At which share of Ge replaced by Si does the lattice parameter a of Ge3N4 (Fd-3m) reach 7.8302 Å, within 0.0200 Å? I answer this question with PBE calculations in the unnamed plane-wave code. For this question, I am limited to 0, 33.3, 66.7, 83.3 and 100 %.

A run at 83.3 % comes first, and it yields 7.8789 Å. That is too high, and a single run does not tell me which way to go, so I make a second run at 100 %. It gives 7.7893 Å. Between the neighbouring settings 83.3 % and 100 % the result passes 7.8302 Å, but neither of them comes within the tolerance. Of the two, 100 % is closer, giving 7.7893 Å. If I draw a straight line between them, it meets the target at roughly 92 %.